The aim is to find, by calculation with rigid-ion Morse in LAMMPS, the pressure for which the mean nearest-neighbour distance of GeO2 (rutile) equals 1.892 Å within 0.001 Å. Calculations are available at 0, 2, 4 and 8 GPa and at no other settings.

The search opens with a run at 0 GPa, which gives 1.896 Å.
It is known that pressure usually brings the atoms closer together. Given a value that is too high, the search turns to 4 GPa, where the result is 1.883 Å.
The linear estimate from the last two runs is about 1.2 GPa, and the nearest available setting, 2 GPa, yields 1.890 Å.
Although the results for the neighbouring settings 0 GPa and 2 GPa enclose the target of 1.892 Å, both remain outside the tolerance. The best of them is 2 GPa, which gives 1.890 Å. By linear interpolation the target would be reached at about 1.3 GPa.